We seek, among 15 lanthanum vacancies, a crystal whose defect formation energy equals 1.749 eV to within 0.400 eV, calculating the defect formation energy of each candidate in turn with UPET 0.3.1 using PET-OMat-S. Previous calculations have established the outward shift of the neighbours for each candidate, and the table that follows gathers these results.

```
candidate,crystal structure,defect,mean outward shift of neighbours (Å)
La4Sb3,I-43d,"La vacancy, cell of 27 atoms",-0.022
LaCuSO,P4/nmm,"La vacancy, cell of 31 atoms",0.222
LaSe,rock salt,"La vacancy, cell of 31 atoms",-0.005
La5Sb3,P6_3/mcm,"La vacancy (5-fold site), cell of 31 atoms",0.077
LaCu2Ge2,I4/mmm,"La vacancy, cell of 24 atoms",-0.005
LaLuCO,R3m,"La vacancy, cell of 27 atoms",0.150
LaScH4,R-3m,"La vacancy, cell of 23 atoms",0.121
La2Sb,I4/mmm,"La vacancy (8-fold site), cell of 29 atoms",-0.166
LaIn2N3,P-3m1,"La vacancy, cell of 23 atoms",0.134
La2O3,P-3m1,"La vacancy, +1.5% biaxial strain in the (0001) plane, cell of 29 atoms",0.348
LaNi5,P6/mmm,"La vacancy, cell of 35 atoms",-0.087
LaNi2B2C,I4/mmm,"La vacancy, cell of 29 atoms",0.022
LaAu,Cmcm,"La vacancy, −0.5% biaxial strain in the (001) plane, cell of 23 atoms",0.115
La2MgNi2,P4/mbm,"La vacancy, cell of 29 atoms",0.090
LaIrSi3,I4mm,"La vacancy, cell of 24 atoms",-0.027
```

The choice of candidates was guided by earlier results for lanthanum vacancies, in which a larger outward shift of the neighbours is mostly accompanied by a higher defect formation energy.

Calculated first, the La vacancy in LaSe has a defect formation energy of -2.081 eV. As the result falls short of the target, the search turns to a crystal with a larger outward shift of the neighbours, namely the La vacancy in LaIn2N3 (0.134 Å), and obtains 6.377 eV. Drawing a straight line through the two most recent results places the target at an outward shift of the neighbours of roughly 0.058 Å, which leads to the La vacancy in La5Sb3 (0.077 Å) and a result of 1.982 eV. As this result meets the target within the tolerance, this crystal is the one being looked for, and the search was complete after three runs.